The target is a mean nearest-neighbour distance of 2.5365 Å ± 0.0010 Å for InP (zinc blende). The biaxial strain in the (001) plane is varied and each setting is evaluated with PBE+D4 in VASP. Calculations are available only at the following settings: -2, -1, 0, +1 and +2 %.

An initial run at 0 % gives 2.5508 Å.

It is known that stretching a crystal usually moves its atoms apart. As the value so far is too high, the search moves to −2 %, which gives 2.5363 Å.

With this result inside the tolerance, the search concludes after two runs.

Interpolating between the calculated points, 2.5365 Å is reached at about −1.97 %.